The net spin moment per atom of crystals that contain iron and the choice of a candidate

Among 11 crystals that contain iron, a crystal is sought whose net spin moment per atom is 0.494 μB, within 0.070 μB. Each candidate is calculated in turn with PBEsol, using VASP 6.6.1. The crystal structures had been relaxed beforehand with a different method, PBE. For each candidate, previous calculations provide the density of states near the Fermi level, as shown below.

| candidate | DOS within 0.2 eV of the Fermi level (states/eV per atom) |
|---|---|
| Fe2CoNi (Cmcm) | 0.90 |
| FeCoB2 (Amm2) | 0.65 |
| K2FeCuF6 (P4/mmm) | 0.35 |
| Fe2Co3Ni3 (R-3m) | 1.48 |
| FePbO2 (P4/mmm) | 0.54 |
| FeRh (CsCl type) | 1.03 |
| Mn3FeGe4 (R3) | 0.55 |
| Fe3RuN (C2) | 0.91 |
| FeCoB2 (I-4m2) | 0.54 |
| Fe4Co3Pt (Cmmm) | 1.02 |
| LaYFe2O6 (P4/mmm) | 0.49 |

Previous calculations on crystals that contain iron show a tendency for the net spin moment per atom to be larger when the density of states near the Fermi level is higher, and this informs the selection. The first candidate is Mn3FeGe4, whose net spin moment per atom comes out as 0.896 μB. As the value is above the target, K2FeCuF6 is tried next, having a lower density of states near the Fermi level (0.35 states/eV per atom). It yields 0.457 μB. This matches the target of 0.494 μB within the tolerance, so the search is complete.